This page records a search for the biaxial strain in the (001) plane that brings the volume per atom of HfTi3Si4 (Pmmm) to 15.520 Å³ (tolerance 0.020 Å³), using PBE in VASP. The only settings available for runs are -1, -0.5, 0, +0.5 and +1 %.

First run: 0 %, result 15.358 Å³. The result so far is too low. Since stretching a crystal usually gives it more volume, I moved to +1 %, which gives 15.531 Å³. That is within the tolerance, so the search ends here. For exactly 15.520 Å³, interpolation between the runs gives about +0.936 %.